I ask which of 9 films that contain tin has a work function of 4.65 eV, within 0.02 eV, and calculate the work function one candidate at a time with PBEsol in Quantum ESPRESSO 7.5.

Earlier calculations give the mean nearest-neighbour distance for each candidate, as summarised below.

```
candidate,crystal structure,film,mean nearest-neighbour distance (Å)
CoCu3Sn4(10-10),P-3m1,7.0 Å,2.5346
LiMgSn(110),half-Heusler,4.5 Å,2.8302
CrSn2(0001),P6_422,7.4 Å,2.8266
InCu2Ag2Sn(001),–,"13 Å, In at the surface",2.6868
Cu2AuSn(110),Cmcm,10.0 Å,2.5929
CuSn4(110),Ccce,8.3 Å,2.6529
SiSn(11-20),NiAs type,5.7 Å,2.7275
Si4Ge2SnC3(100),I-4m2,5.2 Å,1.9820
Mn3Sn(0001),P6_3/mmc,6.4 Å,2.5320
```

In earlier results for films that contain tin, candidates with a larger mean nearest-neighbour distance mostly showed a smaller work function. I choose the next candidate accordingly. The first candidate is LiMgSn(110), for which I obtain 3.44 eV. Since the value is too low, the next candidate should have a smaller mean nearest-neighbour distance. I take Si4Ge2SnC3(100) (1.9820 Å), which yields 4.86 eV. The value lies above the target, so I select Mn3Sn(0001), with a larger mean nearest-neighbour distance of 2.5320 Å. I find 4.57 eV. I conclude the search after three runs without finding the wanted crystal. The search rule, together with the computed values, places the required mean nearest-neighbour distance between 1.9820 Å and 2.5320 Å, and none of the candidates not yet tried lies there. Of all results, the value for Mn3Sn(0001), 4.57 eV, came closest.